From 11 crystals of space group I4/mmm that contain tungsten, a crystal with a Fermi velocity of 8.3 ×10⁵ m/s, within 0.2 ×10⁵ m/s, was sought. Each candidate was calculated individually with PBEsol in GPAW. Previously calculated values of the volume per atom for the candidates are summarised below.

| candidate | volume per atom (Å³) |
|---|---|
| CuRuW2 | 14.07 |
| NiW2 | 14.13 |
| Ru2W | 14.57 |
| WGe2 | 14.93 |
| NbW2 | 16.20 |
| Co2W | 12.02 |
| TaW2 | 16.24 |
| Al2W | 15.15 |
| TiW2 | 15.61 |
| TiAl2W | 15.25 |
| VW2 | 14.73 |

Among crystals of space group I4/mmm that contain tungsten, earlier results showed that the Fermi velocity was mostly higher where the volume per atom was larger, and candidates were chosen accordingly. The initial candidate, Co2W, gave a Fermi velocity of 1.8 ×10⁵ m/s. As the last result was too low, the search moved to a larger volume per atom and took TiAl2W (15.25 Å³), giving 4.4 ×10⁵ m/s. The next candidate, TaW2, was chosen for its larger volume per atom of 16.24 Å³, because the previous value was too low. It gave 8.1 ×10⁵ m/s. This value agreed with the target of 8.3 ×10⁵ m/s within the tolerance, and the crystal was taken as the one sought.